We look for the pressure that brings the minimum direct gap of Rb2S (antifluorite) to 2.5 eV, within 0.1 eV, calculating each setting with optB88-vdW in SIESTA. We can only run the calculations at 0, 1.5, 3 and 6 GPa.

Run one is at 0 GPa. It gives 2.3 eV.

The value from the first run, made at the extreme setting, is too low. With only one direction left, we take 1.5 GPa next. The result is 2.5 eV. This meets the target of 2.5 eV within the tolerance. The search is complete.